The target is a mean nearest-neighbour distance of 1.7576 Å for GaBPN (P3m1), within 0.0020 Å, and the setting to find is the pressure. The runs used PBE in VASP. The setup allows runs at 0, 5, 10 and 15 GPa and at no other settings.

The first setting is 0 GPa. The result is 1.7863 Å. The value so far is too high. Since pressure usually brings the atoms closer together, the next run was 5 GPa, which gave 1.7717 Å. The linear estimate from the last two runs is about 9.8 GPa. The closest setting available is 10 GPa, giving 1.7585 Å. This meets the target of 1.7576 Å within the tolerance, and the search stops after three runs.

Here are the runs, in the order in which they were made:

```
pressure (GPa)  mean nearest-neighbour distance (Å)
0                                            1.7863
5                                            1.7717
10                                           1.7585
```